Our goal here is a volume per atom of 21.545 Å³ for GePb4C3 (P-4m2), within 0.040 Å³. We vary the biaxial strain in the (001) plane and calculate each setting with r2SCAN in VASP. Here the calculations cover -2, -1, 0, +1 and +2 % and no other settings.

We begin with 0 %, which gives 21.821 Å³. Right now we are too high. Here the physics helps: stretching a crystal usually gives it more volume. That points us to -1 %, which gives 21.616 Å³. Good direction, too short a step. We go further, to -2 %, and get 21.416 Å³. Between -2 % and -1 % there is no other setting, and the target of 21.545 Å³ lies between their results. Neither is within the tolerance, so we report the closer one, -1 %, with 21.616 Å³. Linear interpolation puts the target at about -1.4 %.